The aim is to identify, among 13 crystals of space group P3m1 that contain nitrogen, one with an effective hole mass of 0.80 mₑ within 0.06 mₑ, and to this end the candidates are calculated one at a time with r2SCAN in VASP.

The table below gives the minimum direct gap of the candidates, taken from earlier calculations.

```json
[
  {"candidate": "Y3Sc2InN6", "minimum direct gap (eV)": 1.4},
  {"candidate": "ScAlB2N4", "minimum direct gap (eV)": 2.3},
  {"candidate": "In2BN3", "minimum direct gap (eV)": 0.5},
  {"candidate": "Y3Sc2GaN6", "minimum direct gap (eV)": 1.4},
  {"candidate": "Y3Al2BN6", "minimum direct gap (eV)": 2.3},
  {"candidate": "Sc2InBN4", "minimum direct gap (eV)": 1.3},
  {"candidate": "ScIn2N3", "minimum direct gap (eV)": 1.0},
  {"candidate": "AlBPN", "minimum direct gap (eV)": 1.7},
  {"candidate": "Sc2BN3", "minimum direct gap (eV)": 2.4},
  {"candidate": "Al5GaN6", "minimum direct gap (eV)": 4.0},
  {"candidate": "Sc2AlInN4", "minimum direct gap (eV)": 2.1},
  {"candidate": "ScAlGaN3", "minimum direct gap (eV)": 2.4},
  {"candidate": "CaTiN2", "minimum direct gap (eV)": 2.3}
]
```

Earlier results for crystals of space group P3m1 that contain nitrogen show that those with a larger minimum direct gap mostly have a larger effective hole mass, and this trend guides the choice of candidates.

The search begins with In2BN3, whose effective hole mass comes out as 0.26 mₑ. The result is too low, so a candidate with a larger minimum direct gap is needed, and Y3Sc2InN6, at 1.4 eV, gives 0.62 mₑ. The last two results, joined by a straight line, point to a minimum direct gap of about 1.9 eV. The search therefore continues with AlBPN, whose minimum direct gap of 1.7 eV is the closest among those left, and obtains 0.38 mₑ. With AlBPN, the result moves away from the target rather than towards it, indicating that the minimum direct gap is not the whole story. The search continues with the remaining candidates. With the value too low, the next choice is ScAlGaN3, which has a larger minimum direct gap of 2.4 eV and gives 0.70 mₑ. Since this is too low, a crystal with a larger minimum direct gap is taken next: Al5GaN6, with a minimum direct gap of 4.0 eV, which gives 0.77 mₑ. The search therefore ends with this crystal, which matches the target of 0.80 mₑ after five runs.